At which strain along [100] under uniaxial stress does the uniaxial stress of Al2Ga2As3P (Cm) reach 2.399 GPa, within 0.200 GPa? Calculations with MACE-MPA-0 in MACE answer this. The possible settings are -2, -1, +1 and +2 %. Values between them were not calculated.

A first calculation at +1 % yields 1.197 GPa.

The result so far was too low. Since more stretching needs more tensile stress, the next run used +2 %. It gave 2.369 GPa. This is close enough to the target. The search took two runs in all.